Our target is a volume per atom of 28.164 Å³ for AlGa2InSb4 (Cm), within 0.300 Å³, and the setting to vary is the share of Sb replaced by As. Each run is a SevenNet-l3i5 calculation in SevenNet 0.13.0. The choice is limited, as the calculations can be carried out only at 0, 25, 50, 75 and 100 %.

A first calculation at 0 % comes out at 31.422 Å³. The search began at an extreme setting, and the result came out too high. That leaves settings on one side only. Trying 25 % next gives 29.785 Å³. On a straight line through the last two points, the target falls at about 50 %. The closest setting we can use is 50 %, and it yields 28.205 Å³. Close enough to the target of 28.164 Å³, that result ends the search.